**Finding the biaxial strain in the (111) plane at which Cu3AsS4 (P-43m) reaches a target density**

To find the biaxial strain in the (111) plane at which the density of Cu3AsS4 (P-43m) is 4.45 g/cm³, within 0.01 g/cm³, I ran a series of calculations with r2SCAN+SOC in the unnamed plane-wave code. Bear in mind that the calculations can be set up at 0, +1, +2 and +3 % and at no other settings.

At 0 %, the first calculation came out at 4.50 g/cm³. The value so far was too high, and since stretching a crystal usually lowers its density, the next setting had to lie on the side that corrects this. I chose +2 %, which gave 4.39 g/cm³. From a linear estimate based on the last two runs, the target should lie near +0.9 %, so I went to the nearest available setting, +1 %, and got 4.44 g/cm³. Since this lies within the tolerance, the search was complete after three runs.

All of the runs described so far are listed below, from first to last.

| strain (%) | density (g/cm³) |
|---|---|
| 0 | 4.50 |
| 2 | 4.39 |
| 1 | 4.44 |